It was to be found at which strain along [010] under uniaxial stress the volume per atom of AlGaAsP (Pm) comes to 21.89 Å³, within 0.03 Å³. For this, calculations were run with GFN1-xTB in tblite. Runs can only be carried out at the following settings: -4.5, -3, -1.5 and 0 %.

At -4.5 %, the first run gave 21.71 Å³.

It is known that stretching a crystal usually gives it more volume. With the current value too low, the search was therefore moved to -1.5 %, where 22.05 Å³ was found.

A linear estimate from the last two runs puts the target at about -2.9 %, so the nearest setting available, -3 %, was used next. It gave 21.89 Å³.

The tolerance is met by this value, so the search was concluded.